### Dependence of the mean nearest-neighbour distance of Co2P (antifluorite) on biaxial strain in the (001) plane

To locate the biaxial strain in the (001) plane that brings the mean nearest-neighbour distance of Co2P (antifluorite) to 2.207 Å (tolerance 0.001 Å), we carried out a series of LDA calculations with SIESTA. Calculations are available only at the following settings: 0, +0.75, +1.5 and +2.25 %.

The first setting, +2.25 %, gives a value of 2.216 Å. It is known that stretching a crystal usually moves its atoms apart. As the value so far was too high, the search moved to +0.75 %, where the result was 2.199 Å. A straight line through the last two runs reaches the target at about +1.46 %. The nearest available setting, +1.5 %, gives 2.207 Å. The tolerance is thus satisfied, and the search terminates after three runs.